For SiC (R3m), the biaxial strain in the (0001) plane is changed until the electronic permittivity is 6.692, within 0.007. All runs are done with r2SCAN in the unnamed plane-wave code. Only the values -1.6, -0.8, 0, +0.8 and +1.6 % can be sampled in the calculations.

The search begins at 0 %, which gives 6.616.

The value is too low. With one run, the direction is not yet known. A second run at −0.8 % gives 6.585.

From a straight line through the last two points, the target lies at about +1.96 %. The run at +1.6 % gives 6.691.

The value is within the tolerance. No further runs are needed. The search took three runs.